## Tuning the volume per atom of ReMoN2O2 (Pc) by pressure

Using PBE in SIESTA, we search for the pressure that gives ReMoN2O2 (Pc) a volume per atom of 9.945 Å³, within 0.010 Å³. The settings available for the runs were 0, 2, 4 and 6 GPa, and no others.

Starting with 0 GPa, we get 10.160 Å³. The value so far is too high. Since pressure lowers the volume per atom, the next setting should lie on the side that corrects this, so we try 2 GPa, which gives 10.082 Å³. A straight line through the last two runs reaches the target at about 5.5 GPa. The nearest available setting is 6 GPa, which gives 9.940 Å³. Since the result now agrees with the target within the tolerance, no further runs are needed.